We seek the biaxial strain in the (10-10) plane at which Ta6CN2 (P312) has an in-plane stress of 3.925 GPa, to within 0.700 GPa, and determine it with PET-OMAD-S calculations in UPET 0.3.1. For this question the available settings are -1.6, -0.8, +0.8 and +1.6 %, and the answer must be drawn from among them.

We begin at -1.6 % and obtain -7.865 GPa. The value so far is too low. Since more stretching needs more tensile stress, the next setting lies on the side that corrects this, and it is +0.8 %. It gives 3.702 GPa. This lies within the tolerance of the target, so the search ends after two runs.